## The density of TaWMo2 (P2/m) as a function of biaxial strain in the (001) plane

This section follows a search for the biaxial strain in the (001) plane at which the density of TaWMo2 (P2/m) equals 13.927 g/cm³ within 0.030 g/cm³, using PBE in VASP 6.6.1. The calculations can only be run at the following settings: -2, -1, 0, +1 and +2 %.

We start at 0 % and obtain 14.068 g/cm³. As stretching a crystal usually lowers its density, and the present value is too high, the search moves towards +1 %. With this setting we obtain 13.915 g/cm³. This agrees with the target within the tolerance, which concludes the search.